# Finding the share of Hg replaced by Cd at which HgTe (zinc blende) has the required volume per atom

PBEsol calculations in VASP are used to find at which share of Hg replaced by Cd the volume per atom of HgTe (zinc blende) equals 34.308 Å³, within 0.020 Å³. Calculations can be carried out only at the following settings: 0, 25, 50, 75 and 100 %.

At 0 %, the first run gives 34.607 Å³. With the first run at the end of the available range and its result too high, all remaining candidates lie on one side. 50 % is tried next and gives 34.434 Å³. Using a straight line through the last two runs, the estimate is about 86 %. The nearest setting, 75 %, yields 34.304 Å³. This meets the target of 34.308 Å³ within the tolerance, and no further runs are needed after three runs.